Screening crystals of space group P4/mmm that contain palladium for Fermi velocity

Which of 8 crystals of space group P4/mmm that contain palladium has a Fermi velocity of 3.2 ×10⁵ m/s, within 0.1 ×10⁵ m/s? Candidates are calculated one after another with LDA in Quantum ESPRESSO. The table lists the candidates with their known mean atomic masses.

```
candidate  mean atomic mass (u)
CoPd                       82.7
HgPd                      153.5
MnPd                       80.7
BaPdO2                     68.9
TaPd                      143.7
FePd                       81.1
CdPdO2                     62.7
NiPd                       82.6
```

The choice is guided by earlier results for crystals of space group P4/mmm that contain palladium: those with a higher mean atomic mass mostly have a higher Fermi velocity. The first candidate is TaPd, with a Fermi velocity of 5.4 ×10⁵ m/s. With the result too high, CoPd is chosen for its lower mean atomic mass of 82.7 u. It returns 3.3 ×10⁵ m/s. With this result, the crystal sought has been found, and the search stops after two runs.